The question was at which strain along [110] under uniaxial stress the uniaxial stress of Mg2Pb (antifluorite) came to -1.164 GPa, within 0.100 GPa. This was answered by PBE calculations in SIESTA. We could run the calculations at -2, -1, +1 and +2 %, and at no other settings.

A first calculation at +1 % gave 0.476 GPa.

So far the result was too high. It is known that more stretching needs more tensile stress. On that basis -1 % was chosen next. It gave -0.523 GPa.

A straight line through the last two runs reached the target at about -2.3 %. The nearest available setting was -2 %, which gave -1.131 GPa.

The search ended here, since the result was inside the tolerance. Total: three runs.